Which of 11 crystals of three elements has a longitudinal speed of sound of 6.734 km/s, within 0.300 km/s? We calculate the longitudinal speed of sound for one candidate at a time, using r2SCAN in VASP 6.6.1. The following table gives the volume per atom of every candidate, taken from earlier calculations.

| candidate | volume per atom (Å³) |
|---|---|
| Sr3SbN (Pm-3m) | 28.0 |
| In3SbAs2 (I-4m2) | 30.7 |
| YB2C2 (P4/mbm) | 10.2 |
| Sc3GaO (Pm-3m) | 16.4 |
| SrAgO2 (P4/mmm) | 14.9 |
| CaSiO3 (cubic perovskite) | 9.1 |
| Al2InSb3 (P3m1) | 31.3 |
| LuTlSe2 (R-3m) | 28.1 |
| Mg3ZnO4 (Pm-3m) | 9.4 |
| SiCO4 (F-43m) | 13.2 |
| TaAlFe2 (Heusler) | 12.6 |

For crystals of three elements, earlier results show that the volume per atom and the longitudinal speed of sound mostly move in opposite ways. So a larger volume per atom points to a lower longitudinal speed of sound. I chose candidates with this in mind.

First we calculate CaSiO3. It gives 10.566 km/s.

Since the result is too high, we look for a larger volume per atom. Sc3GaO has 16.4 Å³. Its result is 6.842 km/s.

This result is within the tolerance, so the search is over. This is the crystal we wanted.